# Finding the pressure that gives Fe2PdPt (Cmmm) the wanted volume per atom

The question is simple to state: what pressure gives Fe2PdPt (Cmmm) a volume per atom of 13.26 Å³, to within 0.02 Å³? Calculations with PBEsol in GPAW provide the answer. The settings at which I am able to carry out runs are 0, 2, 4, 6 and 8 GPa.

My first run is at 4 GPa. The result is 13.14 Å³. My result is too low at this point. Since pressure lowers the volume per atom, the next setting should be 0 GPa. It gives 13.38 Å³. Fitting a straight line through the two latest runs, I estimate 2.0 GPa. At 2 GPa, the closest setting available, the value is 13.25 Å³. With this I have reached 13.26 Å³ within the tolerance, after three runs in all.